### Finding a crystal with a wanted density of states near the Fermi level among crystals of three elements

Using LDA in GPAW 26.7.0 with local orbitals, we calculate the density of states near the Fermi level of 12 crystals of three elements one at a time until we find one at 0.122 states/eV per atom, within 0.020 states/eV per atom. Before these calculations, the structures had already been relaxed with r2SCAN+rVV10.

Below is the mean atomic mass of each candidate, which is available before any of the new calculations.

```
candidate,mean atomic mass (u)
Ge2PbC (P3m1),91
ReWTe4 (P-6m2),147
CoPSe3 (R-3),65
Ga2PN (Amm2),46
Cd2TeSe (P4/nmm),108
Al2Ge2S5 (P-3m1),40
MgCdO2 (P4/nmm),42
SiGe2C (P3m1),46
CdCuO2 (P4/nmm),52
Ge2SnC (P3m1),69
Ga2Ge2S5 (P-3m1),49
MgPbS2 (P-6m2),74
```

Within crystals of three elements, earlier results link a higher mean atomic mass to a higher density of states near the Fermi level in most cases. This relation shapes the choice of candidates.

1. The first candidate is Al2Ge2S5, and its density of states near the Fermi level comes out as 0.054 states/eV per atom.
2. That is too low, so the next candidate should have a higher mean atomic mass. We chose CdCuO2, whose mean atomic mass is 52 u, and it gives 0.332 states/eV per atom.
3. Drawing a straight line through the last two results, we expect the target at a mean atomic mass of roughly 43 u. MgCdO2, with 42 u, is the nearest remaining candidate and gives 0.121 states/eV per atom.

This crystal meets the target within the tolerance, so no further candidates were needed after three runs.